# Screening of crystals with the half-Heusler structure for a target lattice parameter a

The aim was to identify, among 11 crystals with the half-Heusler structure, a crystal whose lattice parameter a equals 6.68 Å to within 0.04 Å. Calculations at the MACE-MPA-0 level were run with MACE for one candidate at a time. The mean atomic mass was available for every candidate in advance and is tabulated below.

```json
[
  {"candidate": "TiPtSi", "mean atomic mass (u)": 90.3},
  {"candidate": "TiTaSi", "mean atomic mass (u)": 85.6},
  {"candidate": "HfPtSi", "mean atomic mass (u)": 133.9},
  {"candidate": "ErPtBi", "mean atomic mass (u)": 190.4},
  {"candidate": "NiReAs", "mean atomic mass (u)": 106.6},
  {"candidate": "CeSO", "mean atomic mass (u)": 62.7},
  {"candidate": "ZrPtSi", "mean atomic mass (u)": 104.8},
  {"candidate": "LiTbBi", "mean atomic mass (u)": 125.0},
  {"candidate": "YNiBi", "mean atomic mass (u)": 118.9},
  {"candidate": "RuMoSi", "mean atomic mass (u)": 75.0},
  {"candidate": "HfCoSi", "mean atomic mass (u)": 88.5}
]
```

The selection is guided by earlier results for crystals with the half-Heusler structure, in which a higher mean atomic mass mostly went with a larger lattice parameter a.

A first calculation for TiTaSi gave 6.04 Å. The value falls short of the target. Accordingly, HfPtSi, whose mean atomic mass is higher at 133.9 u, was calculated next and yielded 6.09 Å. A result below the target was obtained, so ErPtBi was selected, having a higher mean atomic mass of 190.4 u. The calculation gave 6.68 Å. This crystal meets the tolerance and is recorded as the result of the search, which required three runs.